The aim is to find which of 9 crystals that contain aluminium has an elastic constant C11 of 107.80 GPa, within 10.00 GPa. The elastic constant C11 is calculated with PBEsol in the unnamed code, one candidate at a time. From earlier calculations, the candidates have the following formation energies.

```
candidate                  formation energy (eV/atom)
YAlO3 (cubic perovskite)                       −3.296
ScAlO3 (cubic perovskite)                      −2.941
Al3Ag (P4/mmm)                                 −0.043
Al2CoW (P4/mmm)                                −0.253
GaAlSb2 (I-42d)                                −0.119
AlIn2Sb3 (P-3m1)                                0.012
Al2CuRu (P4/mmm)                               −0.511
AlIn4N5 (R3m)                                  −0.210
Al2In4Sb5P (P3m1)                              −0.081
```

In crystals that contain aluminium, earlier results link a higher formation energy mostly to a lower elastic constant C11. This trend guides which candidate comes next. The search begins with ScAlO3, at 416.71 GPa. Too high, so we move to a higher formation energy: AlIn4N5, with −0.210 eV/atom, gives 235.24 GPa. The result is too high. Next is AlIn2Sb3, whose formation energy is higher (0.012 eV/atom), giving 76.90 GPa. Linear estimation from the last two results suggests a formation energy near −0.031 eV/atom. Among the remaining crystals, Al3Ag with −0.043 eV/atom is closest and gives 167.48 GPa. Search outcome: none found. The rule guiding the search, together with the values obtained so far, points to a formation energy from −0.043 eV/atom to 0.012 eV/atom. None of the remaining candidates lies in this interval. The nearest value, 76.90 GPa, was obtained for AlIn2Sb3.